A mean nearest-neighbour distance of 2.1250 Å, within 0.0200 Å, is looked for among 11 crystals that contain sulfur. Candidates are calculated singly with r2SCAN in the unnamed plane-wave code.

For each candidate, the mean atomic mass is known beforehand. These values are listed here.

```json
[
  {"candidate": "NbAu3Se2S2", "structure": "Cmm2", "mean atomic mass (u)": 113.2},
  {"candidate": "LuAgSeS", "structure": "I4_1md", "mean atomic mass (u)": 98.5},
  {"candidate": "ZnCd5S6", "structure": "P3m1", "mean atomic mass (u)": 68.3},
  {"candidate": "Sn2Se3S", "structure": "C2", "mean atomic mass (u)": 84.4},
  {"candidate": "Ga6S7", "structure": "P2_1/m", "mean atomic mass (u)": 49.4},
  {"candidate": "Li8Se3SO16", "structure": "P1", "mean atomic mass (u)": 20.7},
  {"candidate": "Cd5HgSe3S3", "structure": "P3m1", "mean atomic mass (u)": 91.3},
  {"candidate": "MgCdTeS", "structure": "Cm", "mean atomic mass (u)": 74.1},
  {"candidate": "Co3S4", "structure": "Fd-3m", "mean atomic mass (u)": 43.6},
  {"candidate": "Sn4Te3S5", "structure": "R3m", "mean atomic mass (u)": 84.8},
  {"candidate": "Na2Cu4S3", "structure": "C2/m", "mean atomic mass (u)": 44.0}
]
```

For crystals that contain sulfur, earlier results indicate that the mean nearest-neighbour distance is mostly larger when the mean atomic mass is higher. This trend was applied when selecting candidates.

The search is started with Li8Se3SO16. Its mean nearest-neighbour distance is found to be 1.6922 Å.

Since the value is too low, a higher mean atomic mass is looked for. ZnCd5S6 (68.3 u) is chosen and gives 2.4895 Å.

The linear estimate from the last two results is a mean atomic mass of about 46.5 u. The remaining candidate nearest to that is Na2Cu4S3, at 44.0 u, and it gave 2.4024 Å.

With the result above the target, Co3S4 is calculated next, as its mean atomic mass of 43.6 u is lower. This yields 2.1580 Å.

Search outcome: no match. According to the guiding rule and the values computed so far, the wanted crystal should have a mean atomic mass in the range 20.7 u to 43.6 u. No candidate left untested falls within this range. The closest value, 2.1580 Å, was given by Co3S4.